At which biaxial strain in the (0001) plane does the density of states near the Fermi level of Pt3Ru5 (P-6m2) come to 1.01 states/eV per atom, within 0.01 states/eV per atom? I used r2SCAN calculations in VASP to find out. I can only run the calculation at the following settings: -2, -1, 0, +1 and +2 %.

At 0 %, the first run gives 1.08 states/eV per atom. This is above the target. To learn which way to go, I made a second run at −1 % and obtained 1.05 states/eV per atom. A straight line through the two latest runs points to about −2.3 %. The nearest available setting is −2 %, where I obtained 1.01 states/eV per atom. With this result the search is finished, after three runs in total.